**Screening crystals with the cubic perovskite structure for a target shear modulus**

Aim: among 10 crystals with the cubic perovskite structure, find one with a shear modulus of 90 GPa, within 4 GPa. Candidates are calculated one by one with LAK in VASP 6.6.1.

Each candidate's formation energy, taken from earlier calculations:

| candidate | formation energy (eV/atom) |
|---|---|
| SnPbO3 | -1.731 |
| KTaO3 | -3.038 |
| SrHfSe3 | -1.560 |
| HfPbO3 | -2.924 |
| SrHfO3 | -3.740 |
| LiSrH3 | -0.611 |
| PbZrO3 | -2.806 |
| KHgCl3 | -1.311 |
| KPbCl3 | -1.728 |
| SrZrO3 | -3.613 |

Among crystals with the cubic perovskite structure, those whose formation energy is higher have mostly shown a lower shear modulus in earlier results. The search uses this as a guide.

1. The search starts with KPbCl3, which gives 8 GPa.
2. Since the result falls short of the target, the next candidate is chosen with a lower formation energy. This is SrHfO3, with a formation energy of -3.740 eV/atom, and its calculation yields 107 GPa.
3. From the last two results, a straight line points to a formation energy near -3.395 eV/atom. SrZrO3 is nearest among those left, with -3.613 eV/atom, and gives 95 GPa.
4. This is too high. The next candidate should have a higher formation energy. KTaO3, at -3.038 eV/atom, gives 133 GPa.
5. Against the rule of thumb, KTaO3 lands further from the target. The formation energy alone does not decide the result, and the search continues. To come down, the next choice is SnPbO3, whose formation energy of -1.731 eV/atom is higher. It gives 92 GPa.

This is the crystal that was wanted, and the search ends.